Which of 10 crystals that contain indium has a volume per atom of 26.96 Å³, to within 0.40 Å³? We calculate the volume per atom for one candidate at a time, using r2SCAN in the unnamed plane-wave code. We begin with the mean atomic mass, already known for each candidate and collected in the table.

| candidate | structure | mean atomic mass (u) |
|---|---|---|
| AlGa2In3As3P3 | P31c | 69.0 |
| Al6In2As5N3 | Pm | 50.5 |
| Na5In3O4 | P2 | 43.6 |
| LaInAs | I4_1md | 109.6 |
| Al2InSbAs2 | P3m1 | 73.4 |
| Cs2InAgBr3Cl3 | Fmm2 | 83.5 |
| Ga2InB2Sb5 | R3m | 88.5 |
| InSi | rock salt | 71.5 |
| ScIn2Cu3O6 | C2/m | 46.8 |
| ZnIn2Se4 | I-4 | 87.3 |

Earlier results for crystals that contain indium show that those with a higher mean atomic mass mostly have a larger volume per atom, and we use this to guide the choice among the candidates.

For ZnIn2Se4, our first candidate, the result is 27.46 Å³.

This is too high, so we turn to a crystal with a lower mean atomic mass: Cs2InAgBr3Cl3, whose mean atomic mass is 83.5 u. It gives 31.50 Å³.

Contrary to our rule of thumb, Cs2InAgBr3Cl3 takes us further from the target. Clearly the mean atomic mass does not decide everything, and the search goes on. Since the result is too high, we choose AlGa2In3As3P3, whose mean atomic mass of 69.0 u is lower. The calculation gives 24.24 Å³.

A straight line through the last two results puts the target at a mean atomic mass of about 74.4 u. Of the candidates left, Al2InSbAs2 comes nearest with 73.4 u, and it gives 26.69 Å³.

We have therefore found the crystal we were looking for, after four runs in total.